It was to be determined at which share of Se replaced by S the mean nearest-neighbour distance of HgSe (zinc blende) comes to 2.607 Å within 0.010 Å. Calculations were performed with VASP at the LDA level. Only the settings 0, 25, 50, 75 and 100 % can be used for the runs.

Initially, 25 % was used, and 2.575 Å was obtained. The first value lies below the target. To establish which way to proceed, a second run was carried out at 75 %. The result was 2.544 Å. Since the change moved the result away from the target, the setting was taken to the other side, to 0 %. It yielded 2.635 Å. The search is ended without a suitable setting. For the neighbouring settings 0 % and 25 %, results on either side of 2.607 Å were obtained, and neither lies within the tolerance. The nearest result, 2.635 Å, was given by 0 %. Linear interpolation between the two places the target at about 12 %.